**Selection from crystals that contain zirconium by mean nearest-neighbour distance**

The search covers 11 crystals that contain zirconium, with the aim of finding a mean nearest-neighbour distance of 2.0795 Å (tolerance 0.0200 Å). Candidates were calculated one after another with optB88-vdW in SIESTA 5.4.2.

The candidates and their known values of mean atomic mass are given in the table below.

| candidate | structure | mean atomic mass (u) |
|---|---|---|
| ZrPbCl6 | Pmma | 63.89 |
| ZrHf2C3 | I4/mmm | 80.71 |
| ZrNbPb2O6 | Pmm2 | 69.45 |
| ZrHfGe2O8 | I-4 | 45.25 |
| ZrTiNi4Si4 | Cmmm | 48.62 |
| SrZr2PbO6 | P4/mmm | 57.33 |
| ZrTiN2 | P4/mmm | 41.78 |
| ZrSe2 | fluorite | 83.06 |
| Zr2Ni | I4/mcm | 80.38 |
| ZrO2 | Pca2_1 | 41.07 |
| ZrMoSi4 | Cmme | 49.92 |

The choice of candidates relied on earlier results for crystals that contain zirconium, in which the mean nearest-neighbour distance is mostly larger where the mean atomic mass is higher.

1. For Zr2Ni, the first candidate, the calculated mean nearest-neighbour distance is 2.7013 Å.
2. To lower the result, a candidate with a lower mean atomic mass was selected: ZrTiNi4Si4, with 48.62 u. It gives 2.3885 Å.
3. The value lies above the target. ZrTiN2, whose mean atomic mass is lower at 41.78 u, was calculated next and gives 2.2220 Å.
4. This is above the target, so a crystal with a lower mean atomic mass was chosen next: ZrO2, whose mean atomic mass is 41.07 u. It gives 2.0808 Å.

The result matches the target of 2.0795 Å within the tolerance, so this is the crystal sought.